Which of these 15 crystals that contain zirconium reaches a mean nearest-neighbour distance of 2.697 Å, to within 0.040 Å? Candidates were calculated one by one, PBE in VASP 6.6.1. Known beforehand for each candidate is its mean atomic mass:

| candidate | structure | mean atomic mass (u) |
|---|---|---|
| Ca3Zr2HfO9 | P-3m1 | 42 |
| ZrSiO4 | I4_1/amd | 31 |
| ZrSi4GeN8 | P1 | 28 |
| ZrHfCN | P-6m2 | 74 |
| Zr2TiSnS8 | C2/c | 50 |
| ZrCd | P4/nmm | 102 |
| Zr5SiN8 | R-3m | 43 |
| ZrAlC2 | P4/mmm | 36 |
| ZrHf2S6 | Immm | 71 |
| Zr3HfSe8 | Amm2 | 90 |
| ZrTiGe2 | R-3m | 71 |
| ZrHf3Ta2N6 | C2 | 89 |
| ZrWC2 | R-3m | 75 |
| Zr2HfVS8 | C2/m | 56 |
| ZrVN | P4/nmm | 52 |

The choice is guided by earlier results for crystals that contain zirconium, where a higher mean atomic mass mostly came with a larger mean nearest-neighbour distance.

I started with ZrHf3Ta2N6. Result: 2.228 Å.

Too low. Moving to a higher mean atomic mass, I ran ZrCd (mean atomic mass 102 u) and got 3.116 Å.

A straight line through the last two results puts the target at a mean atomic mass of about 96 u. The closest remaining candidate is Zr3HfSe8 (90 u), which gives 2.689 Å.

This crystal meets the target within the tolerance. Total: three runs.